**On the choice of biaxial strain in the (0001) plane for a specified band gap in AlN (wurtzite)**

We determine the biaxial strain in the (0001) plane for which the band gap of AlN (wurtzite) comes to 4.94 eV, within 0.02 eV, by a sequence of calculations with r2SCAN+D3(BJ) in GPAW 26.7.0. At settings other than -0.5, 0, +0.5 and +1 %, no runs could be done.

The first run, at +0.5 %, gives 4.90 eV.
Being too low, the result calls for a change of setting whose direction is not yet known. The run at 0 % gives 5.01 eV.
The settings 0 % and +0.5 % are adjacent, and the target of 4.94 eV lies between their results, but neither result falls within the tolerance. The closer of the two is +0.5 %, with 4.90 eV. Linear interpolation between them reaches the target at about +0.32 %.